# Choice of biaxial strain in the (0001) plane for a target in-plane stress in GaInSe2 (P-3m1)

For GaInSe2 (P-3m1) I look for the biaxial strain in the (0001) plane that brings the in-plane stress to 1.1 GPa within 0.2 GPa. The runs are PBE+D3(BJ) calculations done in GPAW. Only the settings -2.4, -1.2, +1.2 and +2.4 % are open to calculation.

I start at -2.4 % and obtain -2.4 GPa. So far the result is too low. It is known that more stretching needs more tensile stress. This points me to -1.2 %, and that run gives -1.2 GPa. The linear estimate through the last two points is +1.1 %. Taking the nearest available setting, +1.2 %, I obtain 1.0 GPa. This result lies close enough to 1.1 GPa, and the search ends after three runs.